Finding the strain along [001] under uniaxial stress at which Sr2Al5Ga3 (P2) reaches a target mean nearest-neighbour distance

The mean nearest-neighbour distance of Sr2Al5Ga3 (P2) depends on the strain along [001] under uniaxial stress. Using PET-MAD-S 1.6 in UPET 0.3.1, we search for the setting that brings it to 2.753 Å, within 0.002 Å. Calculations can be carried out only at the following settings: -3.6, -2.4, -1.2 and 0 %.

At 0 %, the calculation yields 2.757 Å. The value obtained so far is too high. Since stretching a crystal usually moves its atoms apart, the next run uses −1.2 %, which gives 2.747 Å. Although the target of 2.753 Å lies between the results for −1.2 % and 0 %, which are adjacent among the available settings, neither is close enough. Setting 0 % comes closest, with 2.757 Å. Interpolating linearly, the target would be reached at about −0.5 %.